Search over strain along [001] under uniaxial stress for a target band gap in Al2In3Sb3As2 (Imm2)

The following runs, performed with r2SCAN in VASP 6.6.1, seek the strain along [001] under uniaxial stress that brings the band gap of Al2In3Sb3As2 (Imm2) to 0.404 eV, with a tolerance of 0.008 eV. The calculations start from structures that had already been relaxed at the PBE level. Calculations are available only at the following settings: -3, -2, -1 and 0 %.

The first run, at 0 %, gives 0.302 eV. At the extreme setting used first, the value was too low. This leaves only the settings on one side to be tried. The run at -2 % gives 0.390 eV. Since the value approached the target without reaching it, the next setting, -3 %, lies further in the same direction. The result is 0.429 eV. The target of 0.404 eV is not reached within the tolerance at any available setting. It falls between the values obtained at -3 % and -2 %, which are neighbours in the list of settings. The setting -2 % gives the nearest value, 0.390 eV, and linear interpolation suggests about -2.4 % for the target.